**Selecting among crystals that contain oxygen by their elastic constants C11**

I ask which of 12 crystals that contain oxygen has an elastic constant C11 of 269 GPa, within 10 GPa, and calculate the elastic constant C11 one candidate at a time with PBEsol in VASP.

From earlier calculations, I have the following values of formation energy for the candidates.

```
candidate	structure	formation energy (eV/atom)
LaNbO3	cubic perovskite	-2.875
NaO3F	P2_13	-0.483
Ca2SiGeO6	Fm-3m	-2.656
MgGeO3	R-3c	-2.061
BaCaZr2O6	P4/mmm	-3.328
SrZrO3	cubic perovskite	-3.362
KClO3	R3m	-0.847
LaAlO3	R-3c	-3.454
Nb2Cd2O7	Fd-3m	-2.195
Mg2ZnCdO4	R-3m	-1.995
K2SrC2O6	R-3m	-2.080
Mg4TiSiO8	F-43m	-2.928
```

For crystals that contain oxygen, earlier results indicate that the elastic constant C11 is mostly lower where the formation energy is higher. This guides my choice.

I start with LaNbO3, whose elastic constant C11 comes out as 375 GPa. Since the value is too high, the next candidate should have a higher formation energy. I take MgGeO3 (-2.061 eV/atom), which yields 241 GPa. Following a straight line through the last two results, the target should lie near a formation energy of -2.231 eV/atom. The closest remaining candidate, Nb2Cd2O7 at -2.195 eV/atom, gives 259 GPa. I therefore take this crystal as the one I was looking for, since its result meets the target within the tolerance. In total I made three runs.